You vary the biaxial strain in the (0001) plane for PtWS4 (P-6m2) until its density comes to 7.58 g/cm³ within 0.02 g/cm³. The calculations run in VASP with PBE+D3(BJ). For this task, you pick your runs from -2, -1, 0, +1 and +2 % and from nothing else.

You start at +1 % and obtain 7.67 g/cm³.

So far the result is too high. We know that stretching a crystal usually lowers its density. This tells us which side to search, and the next run uses +2 %, which gives 7.58 g/cm³.

That meets the target within the tolerance. The search ends here, after two runs.